Here 12 crystals of space group P-4m2 are screened for a band gap of 0.476 eV, within 0.080 eV. The band gap of each candidate is computed separately with PBEsol+D3(BJ) in GPAW 26.7.0. Each crystal structure had first been relaxed using r2SCAN. Each candidate's mean atomic mass is already available. The values are given below.

| candidate | mean atomic mass (u) |
|---|---|
| BeCdSe2 | 69.8 |
| GaInP2 | 61.6 |
| SiGe2C | 46.3 |
| AlAgTe2 | 97.5 |
| Si3GeO8 | 23.7 |
| AlAgS2 | 49.7 |
| Ga2BiAs | 105.8 |
| SiSn3O8 | 42.7 |
| HgCdTe2 | 142.1 |
| Mg3Zn3Se4S2 | 54.1 |
| In2AsP | 83.9 |
| In2SbAs | 106.6 |

Earlier results for crystals of space group P-4m2 point to a relation between mean atomic mass and band gap. A higher mean atomic mass mostly comes with a smaller band gap. The search is guided by this relation.

GaInP2 is calculated first. The result is 0.867 eV. Since the result is too high, BeCdSe2 is chosen next for its higher mean atomic mass of 69.8 u. It yields 1.384 eV. The rule of thumb fails for BeCdSe2, whose result moved away from the target. The mean atomic mass does not determine everything. Since the result lies above the target, a crystal with a higher mean atomic mass is taken next: AlAgTe2, at 97.5 u, which gives 0.531 eV. This value is within the tolerance. The search thus ends after three runs with this crystal.